Looking through crystals of space group Pmmm that contain germanium for a crystal with a given maximum zone-centre phonon frequency without LO shift

Among 10 crystals of space group Pmmm that contain germanium, we look for a maximum zone-centre phonon frequency without LO shift of 402.39 cm⁻¹, give or take 8.00 cm⁻¹. The candidates are calculated one after another using PET-OMAD-S in UPET.

Here is the bulk modulus of each candidate, as found in earlier calculations.

| candidate | bulk modulus (GPa) |
|---|---|
| Ta2NbWGe8 | 156 |
| Ta2SiGe | 176 |
| Ge8Te7S | 59 |
| Hf2SiGe | 124 |
| TiNbSiGe | 145 |
| Si3GeO8 | 269 |
| Pt3GeS4 | 85 |
| V4Si3Ge | 166 |
| LiLaGeP2 | 62 |
| Ta4Si3Ge | 181 |

Earlier results for crystals of space group Pmmm that contain germanium show that those with a higher bulk modulus mostly have a higher maximum zone-centre phonon frequency without LO shift. We use this to guide the choice. The first candidate is Si3GeO8, with a maximum zone-centre phonon frequency without LO shift of 902.17 cm⁻¹. Too high. We move to Hf2SiGe, whose bulk modulus is lower at 124 GPa, and get 320.38 cm⁻¹. Drawing a straight line through the two latest results suggests a bulk modulus of about 144 GPa. The closest remaining candidate is TiNbSiGe (145 GPa), which gives 375.52 cm⁻¹. Linear estimate from the last two results: a bulk modulus of about 155 GPa. The nearest remaining candidate is Ta2NbWGe8, with 156 GPa, and it gives 242.24 cm⁻¹. The result for Ta2NbWGe8 moved away from the target, against the rule of thumb, so the bulk modulus is not all that counts. The search goes on. Since the result is below the target, we pick a crystal with a higher bulk modulus, namely Ta4Si3Ge (181 GPa). It gives 400.72 cm⁻¹. That meets the target of 402.39 cm⁻¹, and this crystal is the one we were after.